Biaxial strain in its plane as a means to set the film height of Sb2Te3 (single layer)

At which biaxial strain in its plane does the film height of Sb2Te3 (single layer) reach 7.371 Å, within 0.005 Å? We answer this with PBE calculations in VASP. Calculations are available only at -0.5, 0, +0.5 and +1 %.

The run at +1 % returns 7.337 Å. Since the first run used an end setting and fell short, the remaining candidates lie on one side only. The next run, at 0 %, gives 7.410 Å. The last two results, joined by a straight line, meet the target near +0.53 %. At +0.5 %, the closest available setting, the value is 7.373 Å. The result lies within tolerance, so the search stops after three runs.